# Finding the biaxial strain in the (001) plane that gives NaPF6 (Fm-3m) a desired band gap

Calculations with rSCAN in Quantum ESPRESSO are used to determine the biaxial strain in the (001) plane at which NaPF6 (Fm-3m) reaches a band gap of 8.162 eV, allowing a deviation of 0.010 eV. The crystal structures used in these calculations had previously been relaxed with r2SCAN. Calculations are available only at 0, +1.5, +3 and +4.5 %, so the answer can be given only in terms of these settings.

The search begins at 0 %, where the calculation yields 8.356 eV. With the first run at one end of the range producing a value that was too high, only settings lying on one side were left to examine. Of these, +3 % came next, and the result was 8.165 eV. With this value inside the tolerance, the search is complete, having taken two runs in total.